Finding the pressure that gives Pd8SiPb3 (P-6m2) a set volume per atom

Task: find the pressure at which Pd8SiPb3 (P-6m2) has a volume per atom of 17.091 Å³ ± 0.100 Å³, using PET-MAD-S 1.6 in UPET. Only 0, 4, 8 and 12 GPa are available as settings for the runs.

A first calculation at 0 GPa yields 17.313 Å³.

So far the result is too high, and pressure lowers the volume per atom. The search therefore moves to 4 GPa and obtains 16.763 Å³. Result: no suitable setting. The target 17.091 Å³ falls between the results of the adjacent settings 0 GPa and 4 GPa, both outside the tolerance. Best is 0 GPa, with 17.313 Å³, and a linear estimate gives about 1.6 GPa.